### Searching crystals that contain titanium for a given density

Which of these 15 crystals that contain titanium reaches a density of 7.9 g/cm³, within 0.2 g/cm³? We find out by running TM in VASP 6.6.1 on one candidate after another. We start from the known mean atomic mass of each candidate:

| candidate | mean atomic mass (u) |
|---|---|
| Ti4CN (Cmmm) | 36.2 |
| ZrTiPb2O6 (P4/mmm) | 64.9 |
| TiSi (NiAs type) | 38.0 |
| BaTiGaIr (F-43m) | 111.8 |
| TiPtSi (Pnma) | 90.3 |
| BaTiS3 (cubic perovskite) | 56.3 |
| Sr2ZrTiO6 (P4/mmm) | 41.0 |
| TiNbN2 (Pmm2) | 42.2 |
| SrTiO3 (cubic perovskite) | 36.7 |
| TiGe (NiAs type) | 60.2 |
| TiSi2 (Fddd) | 34.7 |
| ZrHfTiN3 (Imm2) | 59.9 |
| TiSi3O8 (Cmmm) | 21.7 |
| Ba2HfTiO6 (P4mm) | 59.7 |
| Ti3C2 (R-3m) | 33.5 |

We can use a trend from earlier results. For crystals that contain titanium, the density is mostly higher where the mean atomic mass is higher.

First up is BaTiS3, with a density of 4.2 g/cm³.

Since the result is below the target, we pick TiPtSi, with a higher mean atomic mass of 90.3 u. Result: 10.3 g/cm³.

The value is too high. Going to a lower mean atomic mass, the next candidate is ZrTiPb2O6 at 64.9 u, giving 8.0 g/cm³.

This is the crystal we were looking for, found after three runs.